**Finding the share of In replaced by Al that gives In6WO12 (R-3) the band gap we want**

Our task is to find the share of In replaced by Al at which In6WO12 (R-3) has a band gap of 4.83 eV, within 0.03 eV. We shall do this by running HSE06@PBE calculations in GPAW 26.7.0. These calculations start from crystal structures that had been relaxed with another method, namely PBE. We are limited to a fixed set of settings here, namely 0, 16.7, 50, 83.3 and 100 %, so no other values can be chosen.

Our first calculation is at 50 %. The result is 4.16 eV.

We are below the target, and we cannot tell from one result which way to go. A run at 16.7 % gives 3.57 eV.

Using a linear estimate based on the last two runs, the target should lie at about 88 %. We try 83.3 %, the nearest available setting, which gives 4.73 eV.

We moved in the right direction, but not by enough. The next run is further on, at 100 %, and gives 4.89 eV.

The search stops here without a setting that works. For 83.3 % and 100 %, which sit side by side among the available settings, the results lie either side of 4.83 eV but both fall outside the tolerance. The better of the two is 100 %, at 4.89 eV. A straight line between them crosses the target at about 94 %.